In this example, the question is which of 10 crystals that contain germanium has a longitudinal speed of sound of 7.15 km/s, within 0.10 km/s. We calculate the longitudinal speed of sound for one candidate at a time, using PBEsol in Quantum ESPRESSO 7.5. From earlier calculations we already know the mean nearest-neighbour distance of each candidate. The table lists them.

| candidate | structure | mean nearest-neighbour distance (Å) |
|---|---|---|
| GeC | zinc blende | 1.9763 |
| GeSnO4 | I4_1md | 1.9135 |
| ZnGeN2 | I-42d | 1.9067 |
| MgGeN2 | P3m1 | 1.8761 |
| SiGe3 | P3m1 | 2.4158 |
| SiGe | P3m1 | 2.3845 |
| HfSi4GeN8 | F-43m | 1.8974 |
| CaMgGe | half-Heusler | 2.9053 |
| Mg4GePb | P4/mmm | 2.8263 |
| RuWGe2 | Heusler | 2.6453 |

Here a trend helps: among crystals that contain germanium, a larger mean nearest-neighbour distance mostly goes with a lower longitudinal speed of sound, according to earlier results. This guides which candidate to try next. First on the list is HfSi4GeN8, which gives a longitudinal speed of sound of 8.67 km/s. Because the result is too high, we choose SiGe3, whose mean nearest-neighbour distance of 2.4158 Å is larger. Its result is 5.52 km/s. That falls short, so the next candidate is GeSnO4, with a smaller mean nearest-neighbour distance of 1.9135 Å. Its result is 7.08 km/s. That value is close enough to the target of 7.15 km/s, and this crystal is the one the search was after. It took three runs.